### The elastic constant C12 of crystals with the cubic perovskite structure: a screening study

The task is to find, among 10 crystals with the cubic perovskite structure, one with an elastic constant C12 of 89.3 GPa, within 3.0 GPa. Candidates are calculated one after another with CHGNet 0.3.0 in the chgnet package.

The following table collects the volume per atom of the candidates, as obtained in earlier calculations.

\begin{tabular}{lr}
\hline
candidate & volume per atom (Å³) \\
\hline
SnPbO3 & 14.1 \\
SrZrO3 & 14.8 \\
SrRuO3 & 12.6 \\
MgSnO3 & 13.1 \\
MgVO3 & 11.0 \\
CsGeCl3 & 30.7 \\
BaZrO3 & 15.4 \\
BaMoO3 & 14.3 \\
MgCrO3 & 10.7 \\
BaSnO3 & 14.7 \\
\hline
\end{tabular}

The choice is guided by earlier results for crystals with the cubic perovskite structure, in which a larger volume per atom mostly goes with a lower elastic constant C12.

The first candidate is BaZrO3, and its elastic constant C12 comes out as 82.8 GPa. This is too low, so we move to a crystal with a smaller volume per atom: BaSnO3, with 14.7 Å³. It gives 74.4 GPa. With BaSnO3, the result moved the wrong way. The rule of thumb is only a rough guide, and the volume per atom is not all that matters. We carry on. Because the last result is too low, the next choice is SrRuO3, a crystal with a smaller volume per atom (12.6 Å³). It gives 121.3 GPa. A linear estimate from the last two results places the target near a volume per atom of 14.0 Å³. The nearest remaining candidate is SnPbO3 (14.1 Å³), which yields 90.1 GPa. The result is within the tolerance, so this is the crystal we were looking for.